The maximum zone-centre phonon frequency without LO shift as a criterion for choosing among crystals of three elements

Among 10 crystals of three elements, one with a maximum zone-centre phonon frequency without LO shift of 1860 cm⁻¹, within 30 cm⁻¹, is wanted. Calculations with PBEsol in the unnamed code treat one candidate at a time.

We know the mean atomic mass of all candidates beforehand. It is given in the table.

| candidate | structure | mean atomic mass (u) |
|---|---|---|
| Zr3Hf2N5 | C2/m | 70.07 |
| SnPb3O | Pm-3m | 151.26 |
| Zn3CdS4 | P-4m2 | 54.60 |
| CuAgRu2 | Pmmm | 93.39 |
| HfGeO4 | I4_1/a | 52.52 |
| In7As6P | R3m | 91.73 |
| Sr3V2O8 | R-3m | 37.90 |
| Na2PdC2 | P-3m1 | 35.28 |
| InNiCu2 | P4/mmm | 75.15 |
| ZrHf3N4 | Pmmm | 85.34 |

Among crystals of three elements, a higher mean atomic mass has in earlier results mostly gone together with a lower maximum zone-centre phonon frequency without LO shift. The search draws on this tendency.

1. Starting with InNiCu2, we obtain 232 cm⁻¹.
2. Since the value is too low, the next candidate should have a lower mean atomic mass. For Na2PdC2 (35.28 u), the result is 1855 cm⁻¹.

This value is close enough to the target of 1860 cm⁻¹. The search among the crystals ends here.